Calculations with rev-vdW-DF2 in VASP are used to find the share of S replaced by Se at which the lattice parameter c of SnS (Cmc2_1) equals 4.352 Å within 0.004 Å. Only the settings 0, 25, 62.5, 87.5 and 100 % are available for calculation, and no values in between can be run.

The search begins at 25 %, with a result of 4.276 Å.

That lies below the target. To find the direction, a second run is made at 87.5 %, and it gives 4.350 Å. That result is within the tolerance, and the search stops after two runs.